For GaInO3 (Cm), the question is which biaxial strain in the (100) plane gives a density of 6.213 g/cm³, with a tolerance of 0.004 g/cm³. The runs use MACE-MPA-0 in MACE 0.3.16. Calculations are available only at -3, -1.5, 0, +1.5 and +3 %.

A first run at 0 % yields 6.202 g/cm³. The value found up to this point is too low. Stretching a crystal usually lowers its density, so the search moves to −3 %, where the result is 6.224 g/cm³.

The last two runs, joined by a straight line, point to about −1.5 %. The nearest setting on offer is −1.5 %. It gives 6.215 g/cm³. Since the value is now within the tolerance, no further runs are needed. The search took three runs in all.